The aim is to identify, among 17 crystals that contain thallium, a crystal whose maximum zone-centre phonon frequency without LO shift is 128.84 cm⁻¹ within 30.00 cm⁻¹. Candidates are calculated sequentially with PET-OMat-S, using UPET 0.3.1. The following table lists the mean atomic mass, already known, for each candidate.

| candidate | structure | mean atomic mass (u) |
|---|---|---|
| Li2MgTl | Heusler | 61 |
| Rb2LuTlCl6 | P4/mmm | 76 |
| Y3V3Tl2C2 | P-4m2 | 85 |
| MgZrTlAg | F-43m | 107 |
| VTlC2 | R3m | 70 |
| Tl2GeTe | I-42d | 152 |
| MnTl2CoBr6 | P-3m1 | 100 |
| Tl3BrCl2 | P-6m2 | 127 |
| Tl2MoO6 | P-31m | 67 |
| ErTlSe2 | R-3m | 132 |
| Al2GaTlBAs5 | R3m | 71 |
| InTlAsCl | Fmmm | 107 |
| In2TlP3 | I-4m2 | 88 |
| VTlSnC | P3m1 | 97 |
| CaGaTlN2 | Cm | 68 |
| Hf4Tl3 | P6/mmm | 190 |
| Li3TlSe2 | Cmme | 64 |

Earlier results for crystals that contain thallium show that those with a higher mean atomic mass mostly have a lower maximum zone-centre phonon frequency without LO shift. This guides the choice of candidates. The search begins with MnTl2CoBr6, which gives 197.19 cm⁻¹. As the result lies above the target, MgZrTlAg is chosen next for its higher mean atomic mass of 107 u. It yields 194.10 cm⁻¹. Since the value exceeds the target, the search moves to a higher mean atomic mass and takes Tl3BrCl2 (127 u). Its result is 148.53 cm⁻¹. This meets the target within the tolerance, and the crystal sought is thus identified.